For ScPb2SbO6 (P4/mmm), the pressure is varied until the minimum direct gap reaches 2.68 eV within 0.01 eV. Each run is an r2SCAN calculation in VASP. Before these calculations, the crystal structures had been relaxed with PBE. The data set covers 0, 2, 4, 6 and 8 GPa and no intermediate settings.

The first run, at 0 GPa, gives 2.62 eV. With the first run at an extreme setting and a result below the target, there is no room to go further out. The search continues with 2 GPa and obtains 2.65 eV. The last two runs, joined by a straight line, point to about 4.0 GPa. The nearest setting available is 4 GPa, and it gives 2.68 eV. Since this lies within the tolerance of the target, no further runs are needed.